Finding the biaxial strain in the (10-10) plane that gives ZnS (P6_3mc) a target band gap

At which biaxial strain in the (10-10) plane does the band gap of ZnS (P6_3mc) come to 1.981 eV, within 0.005 eV? Calculations with LDA in CP2K 2026.2 answer the question. The calculations start from structures already relaxed with PBEsol. A run is possible at -1.6, -0.8, 0, +0.8 and +1.6 %, and at no setting in between or beyond.

At 0 %, the first calculation yields 1.946 eV. Since the value is too low and one run gives no direction, the next run goes to +0.8 %. It returns 1.857 eV. The direction is wrong. A run on the opposite side, at -0.8 %, gives 1.966 eV. That step points the right way but falls short, so we go further, to -1.6 %, which yields 1.979 eV. With this result inside the tolerance, the search is complete.